# Selection of films with (11-20) faces by electron affinity

Calculations with PBE+D3 in GPAW are made, one candidate after another, to find which of 10 films with (11-20) faces reaches an electron affinity of 3.941 eV within 0.010 eV. Structural relaxation preceded these calculations and was carried out with PBEsol.

Previous calculations have established the band gap of all candidates. The values are collected in the table that follows.

```
candidate,crystal structure,film,band gap (eV)
AlInSbAs(11-20),R3m,6.5 Å,0.2
GaInBP3(11-20),P3m1,3.7 Å,1.6
ZnS(11-20),wurtzite,7.6 Å,2.8
In2SbP(11-20),R3m,8.8 Å,0.9
GaAlSb2(11-20),R3m,4.3 Å,1.2
CdZnS2(11-20),P3m1,9.8 Å,2.0
HgZnTe2(11-20),P3m1,8.9 Å,1.4
SnGeSiC(11-20),P3m1,3.7 Å,0.8
BiSb3(11-20),R3m,6.6 Å,0.2
GaInSbAs(11-20),P3m1,4.3 Å,1.4
```

For films with (11-20) faces, previous results indicate that the electron affinity is mostly smaller where the band gap is larger. The choice of the next candidate is based on this trend. Starting with ZnS(11-20), one obtains an electron affinity of 3.420 eV. As the result falls short of the target, the next candidate should have a smaller band gap. HgZnTe2(11-20), with 1.4 eV, gives 3.811 eV. According to a linear estimate, a band gap of approximately 0.9 eV should meet the target. The nearest of the remaining crystals is In2SbP(11-20), whose band gap is 0.9 eV, and the calculation gives 3.892 eV. The last two results, joined by a straight line, suggest a band gap of about 0.6 eV. Among the candidates not yet calculated, SnGeSiC(11-20) (0.8 eV) is closest. It gives 3.936 eV. The search thus ends with this crystal, whose value matches the target of 3.941 eV within the tolerance.